Which of 14 crystals that contain cadmium has a longitudinal speed of sound of 3.285 km/s, within 0.100 km/s? The longitudinal speed of sound is calculated for one candidate at a time with MACE-MPA-0 in MACE. Known values of mean atomic mass for the candidates are as follows.

<table>
<tr><th>candidate</th><th>structure</th><th>mean atomic mass (u)</th></tr>
<tr><td>Cd3AsP</td><td>Cmme</td><td>89</td></tr>
<tr><td>Cd3Ni2AgPtSn3</td><td>Pm</td><td>111</td></tr>
<tr><td>MnZn2CdO4</td><td>Pm</td><td>45</td></tr>
<tr><td>MgZn4CdO6</td><td>P2/m</td><td>41</td></tr>
<tr><td>CdCoAs</td><td>P4/nmm</td><td>82</td></tr>
<tr><td>MgZn2Cd3O6</td><td>P31m</td><td>49</td></tr>
<tr><td>MgCd2HgSe4</td><td>Pmm2</td><td>96</td></tr>
<tr><td>Zn4Cd2Se3S3</td><td>Cm</td><td>68</td></tr>
<tr><td>Eu3LuCd2Hg2</td><td>P-4m2</td><td>157</td></tr>
<tr><td>CdAu2GeTe4</td><td>Amm2</td><td>136</td></tr>
<tr><td>MgCdO2</td><td>R3m</td><td>42</td></tr>
<tr><td>CdNiO2</td><td>R-3m</td><td>51</td></tr>
<tr><td>MgTi2CdO6</td><td>R3</td><td>33</td></tr>
<tr><td>GaCd2CuSe4</td><td>Cm</td><td>84</td></tr>
</table>

Among crystals that contain cadmium, a higher mean atomic mass has mostly gone with a lower longitudinal speed of sound in earlier results. The choice of candidates follows this rule. Calculation begins with Zn4Cd2Se3S3, whose longitudinal speed of sound is 4.190 km/s. The value is too high. MgCd2HgSe4 is calculated next, because its mean atomic mass of 96 u is higher. The result is 3.297 km/s. This crystal is therefore the one sought, and the search ends.